In this section, 13 crystals of space group Cmmm were searched for one with a density of 16.073 g/cm³ to within 0.400 g/cm³. The runs were made one after another with PBE in VASP 6.6.1.

The table below lists the mean atomic mass of the candidates, which was known before the search began.

```
candidate,mean atomic mass (u)
Cr2MoO9,28.7
Nb8N5,62.6
Al2TeO6,30.8
Ta3V,148.4
HfW,181.2
Sr2Ti2Se3O3,55.6
MgPd3,85.9
VIr3O8,63.0
Fe2Ni3Pt3,109.1
Nb2AlGa5,70.2
MoSi,62.0
Fe3Co2Ni,57.3
Mn3Ni4Pd,63.3
```

For crystals of space group Cmmm, earlier work had found that the density tended to be higher when the mean atomic mass was higher. This served as a guide in choosing candidates.

A first calculation, for VIr3O8, gave a density of 9.725 g/cm³. As the value was below the target, Ta3V was calculated next, having a higher mean atomic mass, 148.4 u. It gave 14.332 g/cm³. By a linear estimate through the last two results, the target lay at a mean atomic mass of about 180.7 u. Of those not yet calculated, HfW, at 181.2 u, came closest. It gave 16.338 g/cm³. This met the target: HfW gave 16.338 g/cm³, and no further candidates were needed.